### A search among crystals that contain niobium for a given density of states near the Fermi level

The target is a density of states near the Fermi level of 0.72 states/eV per atom, within 0.02 states/eV per atom. There are 14 crystals that contain niobium to choose from. Each is calculated in turn with r2SCAN in the unnamed plane-wave code. The table below shows the mean nearest-neighbour distance for each candidate. The values come from earlier calculations.

| candidate | structure | mean nearest-neighbour distance (Å) |
|---|---|---|
| Nb4Sn3 | I4/mmm | 2.928 |
| Nb5WSi4 | P4/mmm | 2.737 |
| Hf2NbO6 | P-3m1 | 2.172 |
| HfNb3N4 | P-6m2 | 2.213 |
| ZrNb2VN4 | P3m1 | 2.169 |
| TaNb3 | Fm-3m | 2.861 |
| NbAlC | R3m | 2.094 |
| NbAlRhW | P4mm | 2.689 |
| NbVC2 | R-3m | 2.142 |
| TiNbInC | P6_3mc | 2.361 |
| TiTaNbC3 | P3m1 | 2.204 |
| NbAu3 | P4/mmm | 2.887 |
| Nb2CuSi2 | Immm | 2.454 |
| Nb2W2C3 | I4/mmm | 2.135 |

Earlier results for crystals that contain niobium show a trend. Those with a larger mean nearest-neighbour distance mostly have a higher density of states near the Fermi level. We use this to guide the choice.

1. NbAlC is the first candidate. It gives 0.19 states/eV per atom.
2. This is under the target. Next is NbAlRhW, with a larger mean nearest-neighbour distance of 2.689 Å. The result is 0.73 states/eV per atom.

The result is close enough to the target of 0.72 states/eV per atom. This crystal is the answer, found after two runs.